### Search over biaxial strain in the (001) plane for a target mean nearest-neighbour distance of TaNbN (Cm)

The aim is to find the biaxial strain in the (001) plane at which TaNbN (Cm) has a mean nearest-neighbour distance of 2.127 Å to within 0.001 Å. Each run is a PET-OMAD-S calculation in UPET 0.3.1. Runs are restricted to -1.5, -0.75, 0, +0.75 and +1.5 %, with no intermediate settings possible.

A first calculation at 0 % returns 2.139 Å. The search moves to -1.5 %, because the value is too high and stretching a crystal usually moves its atoms apart. The result there is 2.128 Å. With the result this close to 2.127 Å, within the tolerance, no further runs are needed. The search took two runs.